## Matching a wanted band gap within crystals of three elements

Here the goal is a band gap of 1.08 eV, to within 0.04 eV, among 9 crystals of three elements. I did the calculations one by one with LAK in VASP. All geometries had been relaxed with rev-vdW-DF2 before I ran these calculations. These are the candidates and their mean atomic mass, which I already had.

| candidate | mean atomic mass (u) |
|---|---|
| PdSeS (Pca2_1) | 72 |
| TaCrTe4 (P2/m) | 124 |
| InBN2 (Pmm2) | 38 |
| SrSn3O4 (Cm) | 63 |
| WSnS4 (P-6m2) | 72 |
| WMoO6 (Pm) | 47 |
| Cd3Sn5Se8 (Fmm2) | 98 |
| HfPtSe4 (P-3m1) | 115 |
| Cd3Sn5O8 (Fmm2) | 66 |

For crystals of three elements, earlier results show that those with a higher mean atomic mass mostly have a smaller band gap, so I used that to guide the choice.

For Cd3Sn5Se8, my first candidate, the band gap is 0.00 eV. That is too low. The next candidate has a lower mean atomic mass. It is WMoO6, at 47 u, and it gives 1.75 eV. Linearly, the last two results point to a mean atomic mass of about 67 u. The nearest remaining crystal is Cd3Sn5O8 with 66 u. It comes out at 0.00 eV. The straight line through the last two points hits the target around a mean atomic mass of 54 u. SrSn3O4 is closest among the rest, with 63 u, and gives 1.07 eV. This crystal is the one I was searching for.